Among 11 sheets that contain boron, one was sought with an energy above the bulk of 0.286 J/m², within 0.010 J/m². The rev-vdW-DF2 calculations, run in VASP 6.6.1, took one candidate at a time.

The table below shows the layer spacing for every candidate, taken from earlier calculations.

| candidate | form | layer spacing (Å) |
|---|---|---|
| InB2N3 | 2 layers | 3.1619 |
| B2SeC | 4 layers | 5.9313 |
| B2O3 | 3 layers | 3.0496 |
| AlB5N6 | 2 layers | 6.4381 |
| AlBCO | 3 layers | 5.6257 |
| B3P2N | 2 layers | 3.4535 |
| B2TeC | 4 layers | 6.1118 |
| BN | 4 layers | 3.2643 |
| B2AsN | 2 layers | 4.4759 |
| BAs | 2 layers | 3.6941 |
| BP | 2 layers | 3.5794 |

Among sheets that contain boron, a larger layer spacing had mostly gone together with a higher energy above the bulk in earlier results. The search made use of this.

The search began with AlBCO, which gave 0.449 J/m².

That was too high, so the next candidate had a smaller layer spacing: BAs, with 3.6941 Å. It gave 0.333 J/m².

With the result too high, the next pick was InB2N3, whose layer spacing was smaller at 3.1619 Å. It gave 0.419 J/m².

The value for InB2N3 ended up further from the target, so the layer spacing evidently did not settle everything. The search proceeded. With the result too high, the next pick was B2O3, whose layer spacing was smaller at 3.0496 Å. It gave 0.284 J/m².

With that result, the search had found its crystal after four runs.